## Electron affinity of MoSe2 (P6_3/mmc) as a function of number of layers

For MoSe2 (P6_3/mmc), the electron affinity should be 3.623 eV, within 0.020 eV. Which number of layers gives this? HSE06@PBE calculations in GPAW are used to find out. Relaxation of the structures was done earlier, with PBE+D3(BJ). The available settings are 1, 2, 3 and 5 layers, and no others.

Start at 3 layers. The result is 3.713 eV.

Too high, and one run gives no direction. A second run follows at 5 layers. It gives 3.786 eV.

The last step made things worse. So the next setting is 1 layer, on the opposite side. There we get 3.334 eV.

The target lies between the results at 1 layer and 3 layers. So the next run is at 2 layers, between them. It gives 3.611 eV.

The value lies within the tolerance, so we stop.